For Al2O3 (R-3c), we look for the pressure that brings the density to 4.004 g/cm³, within 0.005 g/cm³. Each run uses PBEsol in GPAW 26.7.0. Here the calculations cover 0, 2, 4 and 6 GPa and no other settings.

Running first at 2 GPa, we get 3.944 g/cm³. Right now we are too low. Here the physics helps: pressure raises the density. That points us to 6 GPa, which gives 4.006 g/cm³. That is within the tolerance, so we stop here after two runs. We can interpolate between the runs to find where exactly 4.004 g/cm³ falls: at about 5.87 GPa.